This example asks at which biaxial strain in the (001) plane the mean nearest-neighbour distance of Ba2ZrTiO6 (P4mm) equals 2.150 Å, to within 0.003 Å. We answer it by calculations in UPET with PET-MAD-S 1.6. Calculations are available only at the following settings: -3, -1.5, 0, +1.5 and +3 %.

At 0 %, the first calculation gives 2.141 Å.

The value so far is too low. Since stretching a crystal usually moves its atoms apart, the next setting should lie on the side this indicates, so we try +3 %. It gives 2.164 Å.

If we draw a straight line through the last two results, it meets the target near +1.2 %. We run at +1.5 %, the closest setting available, and obtain 2.152 Å.

The result lies within the tolerance, so no further runs are needed.